Which pressure brings the lattice parameter b of Al2B2AsN3 (Pmm2) to 6.66 Å, within 0.05 Å, can be answered with rVV10 calculations in the unnamed code, and that is what was done here. We can run the calculation at 0, 2, 4, 6 and 8 GPa and at no other setting.

Starting at 0 GPa, the calculation yields 7.09 Å.

At this point the result is too high. We know that pressure usually shortens the lattice parameters, so the search moves to 4 GPa, and that run gives 6.42 Å.

Following a linear estimate based on the last two runs, the target lies near 2.6 GPa. The nearest available choice, 2 GPa, gives 6.68 Å.

The result is within the tolerance, which ends the search after three runs.